## The band gap of crystals that contain nitrogen: locating a match

Among 12 crystals that contain nitrogen, which one has a band gap of 3.006 eV (within 0.200 eV)? We compute candidates singly with HSE03 in VASP. The structures come from a prior relaxation with PBEsol.

The mean atomic mass is known beforehand for every candidate, as the table shows.

| candidate | structure | mean atomic mass (u) |
|---|---|---|
| ZnSiN2 | R3m | 30.37 |
| AlN | rock salt | 20.49 |
| Zr2SN2 | P6_3/mmc | 48.50 |
| ScGaN2 | P4/mmm | 35.67 |
| B2PN | R3m | 16.65 |
| MgSiN2 | Pna2_1 | 20.10 |
| Ca3SbN | Pm-3m | 51.20 |
| Ta2Nb2CrN5 | P-6m2 | 66.97 |
| Ti3Si3N8 | P-6 | 24.28 |
| Sr3SbN | Pm-3m | 79.73 |
| Y2ScGaN4 | P2/m | 43.56 |
| Zr3Si3N8 | P-6 | 33.57 |

We let earlier results guide the choice: for crystals that contain nitrogen, the band gap is mostly smaller where the mean atomic mass is higher.

1. AlN comes first. Its band gap is 5.715 eV.
2. We need a higher mean atomic mass and take Zr2SN2, with 48.50 u. It returns 1.240 eV.
3. A straight line through the last two results places the target at a mean atomic mass of about 37.45 u. Among the remaining candidates, ScGaN2 comes nearest, with 35.67 u, and gives 0.450 eV.
4. The rule of thumb fails for ScGaN2: its result moves away from the target. The mean atomic mass is not all that counts, and the search continues. Since the value is too low, we choose ZnSiN2, with a lower mean atomic mass of 30.37 u, and obtain 1.710 eV.
5. Fitting a straight line to the last two results places the target at a mean atomic mass of about 24.92 u. Ti3Si3N8, at 24.28 u, is the closest of those left, and its result is 2.849 eV.

That matches the target 3.006 eV within the tolerance, and the search stops at this crystal after five runs.